The task is to find the biaxial strain in the (100) plane at which Hf3TiN4 (P2_1/m) has a volume per atom of 11.071 Å³, to within 0.030 Å³. Calculations with PET-OMat-S, run in UPET, are used for this. The admissible settings are -2.4, -1.2, 0, +1.2 and +2.4 %, and no values between them are computed.

A first calculation at 0 % gives 11.230 Å³. Result so far: too high. Physical basis for the next step: stretching a crystal usually gives it more volume. Next setting: -2.4 %, giving 10.898 Å³. A linear estimate gives about -1.1 %. The next run uses the nearest available setting, -1.2 %, and yields 11.063 Å³. Since this value is within the tolerance, no further run is needed. In total, the search took three runs.